The search concerns 8 crystals of space group P-3m1. The aim is to find one with an effective electron mass of 0.781 mₑ ± 0.020 mₑ, calculating the candidates one at a time with HLE17 in VASP. The crystal structures were relaxed beforehand with r2SCAN.

Earlier calculations provide the following minimum direct gap for the candidates.

| candidate | minimum direct gap (eV) |
|---|---|
| Sr2CaSe3 | 3.646 |
| Ca2MgS3 | 4.056 |
| Hf2CN4 | 3.058 |
| Sr2CaTe3 | 3.215 |
| Zr2CN4 | 2.655 |
| Ca2MgTe3 | 3.015 |
| Ca2MgSe3 | 3.563 |
| Ti2CN4 | 1.494 |

For crystals of space group P-3m1, earlier results indicate that the effective electron mass is mostly smaller where the minimum direct gap is larger. This serves as a guide.

For the first candidate, Sr2CaTe3, the calculated effective electron mass is 0.450 mₑ. This is too low, so a crystal with a smaller minimum direct gap is next: Zr2CN4, with 2.655 eV. It gives 0.774 mₑ. This crystal is the one sought, and the search ends.